Finding the biaxial strain in its plane at which MoTeO6 (single layer) reaches a target mean nearest-neighbour distance

Goal: find the biaxial strain in its plane that gives MoTeO6 (single layer) a mean nearest-neighbour distance of 1.8552 Å, to within 0.0007 Å. Method: CHGNet 0.3.0 in the chgnet package. Runs are possible only at 0, +1.5, +3 and +4.5 %.

The search begins at 0 %, where the value is 1.8462 Å. So far the value is too low. Physics helps here: stretching a crystal usually moves its atoms apart. The next run therefore uses +3 % and gives 1.8552 Å. This is within the tolerance. The search ends after two runs.